At which pressure does the density of ScAl2 (cubic Laves) reach 3.111 g/cm³, within 0.010 g/cm³? Calculations with PBE in GPAW 26.7.0 answer this. Calculations are available only at 0, 3, 6 and 9 GPa.

A first run at 9 GPa yields 3.280 g/cm³.

6 GPa comes next and gives 3.198 g/cm³. It was chosen because the value so far is too high and pressure raises the density.

A linear estimate from the last two runs puts the target near 2.8 GPa. The closest available setting is 3 GPa, which gives 3.108 g/cm³.

This is within the tolerance, so the search ends after three runs.

Below, each run appears in the order in which it was made.

```
pressure (GPa)  density (g/cm³)
9                         3.280
6                         3.198
3                         3.108
```